Screening crystals that contain lithium for a target volume per atom

The task is to find, among 13 crystals that contain lithium, a crystal with a volume per atom of 13.3 Å³. The tolerance is 0.7 Å³. The calculations use SevenNet-l3i5 in SevenNet 0.13.0, one candidate at a time. For every candidate, the mean atomic mass is known beforehand. The following table gives it.

```json
[
  {"candidate": "Li2Mn3CuO8 (R-3m)", "mean atomic mass (u)": 26.4},
  {"candidate": "Li4Mg2GaAu (R3m)", "mean atomic mass (u)": 42.9},
  {"candidate": "Li2AuAsTe4 (P-42m)", "mean atomic mass (u)": 99.5},
  {"candidate": "LiBS2 (R3m)", "mean atomic mass (u)": 20.5},
  {"candidate": "Li2InCd (Heusler)", "mean atomic mass (u)": 60.3},
  {"candidate": "LiFe6Ge4 (R-3m)", "mean atomic mass (u)": 57.5},
  {"candidate": "Li2TaNbGe2O10 (P2_1/m)", "mean atomic mass (u)": 37.1},
  {"candidate": "Li3In (Fm-3m)", "mean atomic mass (u)": 33.9},
  {"candidate": "LiGeBO4 (I-4)", "mean atomic mass (u)": 22.1},
  {"candidate": "NaLiTe2 (P6_3/mmc)", "mean atomic mass (u)": 71.3},
  {"candidate": "Li2SiO3 (Cmc2_1)", "mean atomic mass (u)": 15.0},
  {"candidate": "LiAuS2 (P-1)", "mean atomic mass (u)": 67.0},
  {"candidate": "Li2S (P6_3/mmc)", "mean atomic mass (u)": 15.3}
]
```

Earlier results for crystals that contain lithium show a pattern. Those with a higher mean atomic mass mostly have a larger volume per atom. This guides our choice among them.

First, Li2Mn3CuO8 is calculated. Its volume per atom is 10.4 Å³. This result is too low. A crystal with a higher mean atomic mass is tried next. That is Li2TaNbGe2O10, with a mean atomic mass of 37.1 u. It gives 12.7 Å³. The result lies within the tolerance. So this is the crystal sought.